Here is our question. At which biaxial strain in the (10-10) plane does the volume per atom of B6P (R-3m) reach 8.646 Å³, within 0.020 Å³? We answer it with CHGNet 0.3.0 calculations in the chgnet package. Only the following settings can be chosen for a run: -2, -1, 0, +1 and +2 %.

Let us start with 0 %. The result is 8.785 Å³. The current value is too high. Here the physics helps, since stretching a crystal usually gives it more volume. The next setting is therefore -1 %. It gives 8.694 Å³. The result got closer to the target. It still has not reached it. We go on to -2 % and get 8.607 Å³. Between -2 % and -1 % there are no more settings to try. The target of 8.646 Å³ sits between their two results. Both results fall outside the tolerance. We report -2 % as the closest, with 8.607 Å³. A straight line through both results meets the target near -1.6 %.